Single layers selected by their electron affinity

We ask which of 14 single layers has an electron affinity of 4.954 eV, within 0.100 eV. The electron affinity is calculated with revTPSS in VASP, one candidate at a time. Structural relaxation had been carried out beforehand with r2SCAN, and these structures were used without change. Earlier calculations give the band gap of each candidate, as listed in the following table.

\begin{tabular}{lr}
\hline
candidate & band gap (eV) \\
\hline
ZrSeS & 0.723 \\
CaMg2Cl6 & 5.844 \\
Zn3CdBr8 & 3.727 \\
AlTe & 2.037 \\
AlSe & 2.201 \\
Zr4TeSe3S4 & 0.386 \\
YCl3 & 5.284 \\
CaMg4ZnCl12 & 5.180 \\
Sc4Te3Se3 & 0.573 \\
CdMoSeO6 & 3.515 \\
FeCl3 & 0.959 \\
Hf2SeS3 & 1.028 \\
Al2TeSe & 2.064 \\
Zn3CoBr8 & 1.225 \\
\hline
\end{tabular}

Within single layers, earlier results link a larger band gap to a smaller electron affinity in most cases, which offers a guide for the search.

1. The first candidate is CaMg2Cl6, and its electron affinity comes out as 2.478 eV.
2. As the value is too low, the next candidate should have a smaller band gap. For AlTe, with 2.037 eV, the calculation gives 3.127 eV.
3. Since the value is too low, we move to a crystal with a smaller band gap, namely Sc4Te3Se3 at 0.573 eV. Its result is 4.928 eV.

The search thus ends with this crystal, which matches the target of 4.954 eV within the tolerance. In total it took three runs.